# SrZrAl2O6 (Imm2): finding the pressure that gives a chosen volume per atom

For SrZrAl2O6 (Imm2), the aim is a volume per atom of 10.62 Å³ within 0.02 Å³. The pressure is varied, and each setting is calculated with PBE in VASP. The available settings for this search are 0, 1.5, 3 and 6 GPa, so the answer has to be taken from these alone.

The first run, at 6 GPa, gives 10.27 Å³. Because pressure lowers the volume per atom, a result that is too low tells us which side of the range to try next. We therefore choose 3 GPa and obtain 10.44 Å³. Based on a linear estimate through the last two runs, the target should lie at about −0.2 GPa. At 0 GPa, the nearest available setting, the result is 10.63 Å³. After three runs, the setting 0 GPa gives 10.63 Å³ and satisfies the target.